For SiGe2Pb (P3m1), the biaxial strain in the (0001) plane is varied until the mean nearest-neighbour distance reaches 2.5209 Å within 0.0020 Å. All runs use PBEsol in VASP 6.6.1. Runs are available only at the following settings: 0, +1, +2 and +3 %.

At +3 %, the first run yields 2.5248 Å. +1 % is chosen next because the value is too high and stretching a crystal usually moves its atoms apart. The calculation returns 2.5069 Å.

Between +1 % and +3 % the result crosses the target, so +2 % is tried next and gives 2.5158 Å. Between +2 % and +3 % the result passes the target of 2.5209 Å, but both values stay outside the tolerance and no further setting is available. The best result is 2.5248 Å, at +3 %. A straight line through the two results reaches the target at about +2.6 %.